The target is a density of 6.4 g/cm³, with a tolerance of 0.1 g/cm³, and the candidates are 11 crystals of space group R-3. Their density is calculated one by one with PET-OMat-S in UPET. The following table gives the mean atomic mass of each candidate, which is known beforehand.

```
candidate  mean atomic mass (u)
Y2MnAlO6                     36
Li8TaO6                      22
ScGaB2O6                     23
La2TiZnO6                    49
Cr2Se3                       68
Ti2AlFeO6                    27
Mo6SnS8                      63
Hf3CN                       112
W3MoO12                      52
AsTe3H                       92
MgTiO3                       24
```

For crystals of space group R-3, it is known from earlier results that the mean atomic mass and the density mostly rise together: those with a higher mean atomic mass tend to have a higher density. This served as a guide in choosing.

1. The search begins with MgTiO3, for which the calculation gives 3.8 g/cm³.
2. The value falls short of the target, and the search therefore moves to a higher mean atomic mass. For W3MoO12, with a mean atomic mass of 52 u, the result is 6.1 g/cm³.
3. Since the result lies below the target, the next candidate should have a higher mean atomic mass. This is Mo6SnS8, with 63 u, and its calculation gives 5.6 g/cm³.
4. With Mo6SnS8, the result moved in the direction opposite to the one suggested by the mean atomic mass. The rule of thumb is thus only approximate, and the search proceeds. With the result too low, Cr2Se3 is chosen next for its higher mean atomic mass of 68 u. It gives 5.5 g/cm³.
5. The calculation for Cr2Se3 departs from the expected trend and moves away from the target. This indicates that other factors besides the mean atomic mass play a part. The search continues with the remaining candidates. Since the result lies below the target, the next candidate should have a higher mean atomic mass. This is AsTe3H, with 92 u, and its calculation gives 6.4 g/cm³.

With this result the search is complete: this crystal is the one that was looked for, and it took five runs to find it.